Finding a crystal with a chosen shear modulus among crystals of space group Im-3m

This search covers 10 crystals of space group Im-3m. The goal is a shear modulus of 63.75 GPa, within 3.00 GPa. Candidates are calculated one at a time with PET-MAD-S 1.6 in UPET 0.3.1. Earlier calculations give the volume per atom of every candidate. These values are listed below.

```
candidate    volume per atom (Å³)
Al3GaF12                     12.1
Cs4ZnCl6                     41.9
Y3ScCu4                      19.9
Cs3RbF4                      23.1
AlGa3F12                     12.9
Mg4AgAu3                     17.6
Mg3ScAg4                     18.7
Cs4Sn3PbI12                  49.0
YBi3Cl12                     38.8
Al4Co3Ru                     11.9
```

We know something about crystals of space group Im-3m from earlier results. When their volume per atom rises, their shear modulus mostly falls. So a candidate with a larger volume per atom likely has a lower shear modulus.

Mg3ScAg4 is calculated first. Its shear modulus is 29.76 GPa.

We are below the target. Next is Al4Co3Ru, with a smaller volume per atom of 11.9 Å³. Its result is 140.54 GPa.

A linear estimate from the last two results points to a volume per atom near 16.6 Å³. The closest remaining candidate is Mg4AgAu3 (17.6 Å³). The result is 28.52 GPa.

The last two results give a linear estimate. The target should lie at a volume per atom of about 15.8 Å³. Among those left, AlGa3F12 is closest at 12.9 Å³. It yields 65.75 GPa.

This is the crystal we were looking for. The search stops here.